This part of the work searches over biaxial strain in the (100) plane for SiGe2SnO8 (Imm2) until its band gap matches 2.036 eV to within 0.040 eV, using PBE+D3(BJ) calculations in VASP 6.6.1. Before these calculations, we relaxed all structures with PBEsol. For now, the set of settings we can run is limited to -1.5, 0, +1.5 and +3 %.

We started at 0 % and got 1.769 eV.

That is too low, and one run doesn't tell us which way to go, so we tried +1.5 % next. It gives 1.490 eV.

A straight line through the last two runs reaches the target at about -1.4 %. The nearest setting we can use is -1.5 %, which gives 2.043 eV.

We are now within the tolerance of the target, so no further runs are needed. In total the search took three runs.